The aim is to find the biaxial strain in the (001) plane that brings the band gap of BiVO4 (I4_1/amd) to 2.62 eV, within a tolerance of 0.02 eV. The calculations are carried out with PBEsol in VASP. Only the settings -2.4, -1.2, 0, +1.2 and +2.4 % were available for the calculations.

At 0 %, the result was 2.50 eV.

The value falls short of the target, and one run alone does not indicate the direction. A second run at -1.2 % gave 2.38 eV.

A straight line through the last two runs reaches the target at about +1.2 %. The nearest available setting, +1.2 %, gave 2.61 eV.

The result agrees with the target of 2.62 eV within the tolerance, so no further runs are needed. The search took three runs.